Calculations with PBE+D3(BJ) in GPAW were used to find the biaxial strain in the (0001) plane giving Sb2TeSe2 (R-3m) a volume per atom of 28.220 Å³, within 0.040 Å³. The set of settings was fixed in advance at 0, +1, +2 and +3 %, so runs could be made at these values only.

At 0 %, the first run gave 27.729 Å³. The value so far was too low. Since stretching a crystal usually gives it more volume, the next run used +2 %, which gave 28.216 Å³. The result fell within the tolerance, and no further runs were needed.